Problem: which of 11 films that contain molybdenum has a surface energy of 0.65 J/m², to within 0.09 J/m²? We calculate the surface energy with PET-OMat-S in UPET, one candidate at a time.

Previous calculations have already given the mean nearest-neighbour distance of all candidates, summarised below.

```
candidate        crystal structure    film  mean nearest-neighbour distance (Å)
Ni4Mo(101)                    I4/m   6.0 Å                                 2.44
SrMoSnO6(11-20)               P312   5.3 Å                                 1.93
TiCo2MoSi2(010)             Pmc2_1  20.6 Å                                 2.36
Ti3Mo4(110)                   C2/m   4.2 Å                                 2.46
CoMo2S4(100)                  C2/m  11.3 Å                                 2.27
NiMoO4(110)                   Cmcm   4.7 Å                                 1.84
WMo(001)                      Imma   9.0 Å                                 2.66
ZrHf2MoC4(010)                C2/m   6.5 Å                                 2.10
TaMo4(0001)                   R-3m   4.6 Å                                 2.48
AlWMo2N4(010)                   Cm   6.2 Å                                 1.91
NbWMo(010)                    Fmm2   9.1 Å                                 2.71
```

Among films that contain molybdenum, a larger mean nearest-neighbour distance has so far mostly gone with a higher surface energy. This guides the choice of the next candidate. Our first candidate, Ni4Mo(101), gives 2.79 J/m². That is too high, so the next candidate has a smaller mean nearest-neighbour distance: NiMoO4(110), with 1.84 Å. It gives 0.58 J/m². The search ends here, since this is the crystal we wanted.